### Tuning the volume per atom of AlAs (zinc blende) by adjusting the pressure

The question is simple: for which pressure does the volume per atom of AlAs (zinc blende) come to 22.9 Å³, within a margin of 0.1 Å³? Calculations with MACE-MPA-0 in MACE 0.3.16 supply the answer. The calculations can only be run at a fixed set of settings, however: 0, 2, 4 and 6 GPa.

Starting at 0 GPa, we obtain 23.4 Å³. At this point the value is too high. It is well established that pressure lowers the volume per atom, so 4 GPa is the sensible next step. It gives 22.4 Å³. On a straight line through the last two points, the target falls at about 2.0 GPa. The closest setting we can use is 2 GPa, and it yields 22.9 Å³. This falls within the tolerance of the target, and the search ends after three runs.